Which of 14 crystals that contain antimony has a minimum direct gap of 4.735 eV, within 0.100 eV? I calculate the minimum direct gap with HSE06@PBE in GPAW 26.7.0, one candidate at a time. For the structures themselves I relied on a prior relaxation with PBEsol. I do not need to calculate the mean atomic mass. It is known for all candidates and listed here.

```
candidate     structure  mean atomic mass (u)
TaNbSb2O10           Pm                 48.38
Al3Ga2Sb2As3         Cm                 68.87
NbSbO4             Pnna                 46.44
K4BeSb2            R-3m                 58.42
LiSbTeO             R3m                 68.07
B3SbAs2            P3m1                 50.67
Rb2TlSbCl6        Fm-3m                 70.98
SbAsTe2S             Cm                 96.79
KSbO3               R-3                 41.77
Rb3Sb             Fm-3m                 94.54
Sb2O3           P-42_1c                 58.30
Tl3SbS3             R3m                118.73
InSbOF5            C2/m                 43.45
Sb2Se3             P6_1                 96.09
```

Within crystals that contain antimony, the earlier data show that a higher mean atomic mass usually means a smaller minimum direct gap. This guides which crystal I look at next. I start with Tl3SbS3, whose minimum direct gap comes out as 1.775 eV. Since the value is too low, I choose a crystal with a lower mean atomic mass, namely B3SbAs2 at 50.67 u. Its result is 2.284 eV. To bring the value up, I go to a crystal with a lower mean atomic mass: InSbOF5 (43.45 u). It gives 1.790 eV. With InSbOF5 the value moved the wrong way, which shows that the mean atomic mass is not the only thing that matters. The search goes on. To bring the value up, I go to a crystal with a lower mean atomic mass: KSbO3 (41.77 u). It gives 4.719 eV. This crystal meets the requirement, so no further candidates need to be checked.